Finding a target transverse speed of sound among crystals of three elements

Among 15 crystals of three elements, one is sought with a transverse speed of sound of 2.6 km/s, within 0.1 km/s. Since each transverse speed of sound must be calculated with PBEsol in VASP, the candidates are taken one by one.

Values of the volume per atom from earlier calculations are available for all candidates and are listed below.

| candidate | structure | volume per atom (Å³) |
|---|---|---|
| Ba2AuP | Heusler | 28.9 |
| SnPb3Se4 | Pm-3m | 27.9 |
| Cr3GaN | Pm-3m | 10.8 |
| CdHg3Te4 | P-43m | 34.5 |
| MgCdS2 | P3m1 | 23.7 |
| KNa2N9 | C2/m | 16.1 |
| ZnIn2Te4 | I-4 | 32.8 |
| FeCo2Si | Heusler | 10.7 |
| ScAl2N3 | P3m1 | 11.7 |
| Li2CuSb | F-43m | 15.3 |
| KAg3Cl4 | Pm-3m | 22.1 |
| Sc2Sn2O7 | C2/m | 14.4 |
| SrCd3O4 | Pm-3m | 14.0 |
| Ca2PBr | R-3m | 26.2 |
| ZrTiN2 | R-3m | 10.6 |

For crystals of three elements, earlier results indicate that a larger volume per atom mostly goes with a lower transverse speed of sound, and the choice of candidates is guided by this.

Starting with Sc2Sn2O7, the transverse speed of sound is found to be 2.9 km/s. The value is above the target, which points to a larger volume per atom. Accordingly, KNa2N9 (volume per atom 16.1 Å³) is calculated and gives 1.8 km/s. A linear estimate from the last two results suggests a volume per atom of about 14.9 Å³. The closest remaining candidate is Li2CuSb, at 15.3 Å³, which yields 2.7 km/s. Since this is within the tolerance, this crystal is the one that was looked for.